The volume per atom of MoTeS (P3m1) as a function of biaxial strain in the (0001) plane

Calculations with PBE+D3(BJ) in VASP were used to determine the biaxial strain in the (0001) plane for which MoTeS (P3m1) reaches a volume per atom of 20.780 Å³, within 0.030 Å³. Calculations are available only at -1, -0.5, 0, +0.5 and +1 %, so the answer is limited to these settings.

The first run, at 0 %, gives 20.461 Å³. The value so far is too low, and since stretching a crystal usually gives it more volume, the next run moved to +1 %, which gave 20.785 Å³. With this the target of 20.780 Å³ is met within the tolerance, and the search is complete. To reach exactly 20.780 Å³, the interpolated setting would be about +0.985 %.